The question is which of 11 crystals that contain oxygen has a Young's modulus of 102 GPa, to within 6 GPa. The Young's modulus is calculated for one candidate at a time with MACE 0.3.16 at the MACE-MPA-0 level. From earlier work, the volume per atom is available for each of the candidates, and is collected in the following table.

| candidate | structure | volume per atom (Å³) |
|---|---|---|
| IrMoO5 | Amm2 | 13.621 |
| Ti2Sn3O10 | Cmmm | 11.794 |
| Cs2INO8 | I-4m2 | 22.708 |
| Y2HfTiO7 | C2/m | 15.950 |
| Ti5NbO10 | Amm2 | 11.980 |
| NbTlO4 | Cmmm | 13.889 |
| La2CdSiO6 | R-3 | 12.650 |
| Ti2GeSnO8 | P-1 | 10.898 |
| ScTaSi2O8 | I-4m2 | 10.755 |
| ZrHf3O8 | C222 | 14.441 |
| LaLuTa2O8 | C2 | 12.994 |

The choice is guided by earlier results for crystals that contain oxygen, in which the Young's modulus is mostly lower where the volume per atom is larger.

1. First in line is IrMoO5, with a calculated Young's modulus of 134 GPa.
2. As the result exceeds the target, the next candidate should have a larger volume per atom. ZrHf3O8, with 14.441 Å³, yields 117 GPa.
3. Of the candidates not yet calculated, Y2HfTiO7, with a volume per atom of 15.950 Å³, lies nearest to the linear estimate of 15.165 Å³. It gives 99 GPa.

The result agrees with the target of 102 GPa to within the tolerance, so this crystal is the one required.